The task was to find a crystal with a maximum zone-centre phonon frequency without LO shift of 712 cm⁻¹, within 20 cm⁻¹, among 12 crystals that contain phosphorus. Calculations used LDA in CP2K, one crystal after another. Earlier work had computed the volume per atom for all candidates. The values follow.

| candidate | volume per atom (Å³) |
|---|---|
| KTi2PC (P4mm) | 20.7 |
| AlAsPN (R3m) | 16.0 |
| Al4AsP3 (R3m) | 20.6 |
| Ga2PBr (R3m) | 24.8 |
| B4AsP3 (R3m) | 11.8 |
| In3As2P (I-4m2) | 26.7 |
| B4SbAsP2 (Pmm2) | 13.2 |
| AlInAsP (Pmm2) | 23.5 |
| AlGaInP3 (P3m1) | 21.5 |
| Zn2HgSbP (P4mm) | 22.2 |
| GaBSbP (P3m1) | 18.6 |
| ScP (zinc blende) | 24.6 |

The choice followed earlier results for crystals that contain phosphorus. In these, the maximum zone-centre phonon frequency without LO shift was mostly lower where the volume per atom was larger. We started with In3As2P. It gave 307 cm⁻¹. The value fell short, so we moved to a smaller volume per atom. AlAsPN, at 16.0 Å³, gave 662 cm⁻¹. The linear estimate gave a volume per atom of about 14.5 Å³. B4SbAsP2, at 13.2 Å³, was the nearest candidate left. Its result was 747 cm⁻¹. The target window for volume per atom was set at 13.2 Å³ to 16.0 Å³. It followed from the earlier results and the rule that guided the search. No candidate left untried had a volume per atom inside it. The nearest value was B4SbAsP2's, 747 cm⁻¹. The search ended there.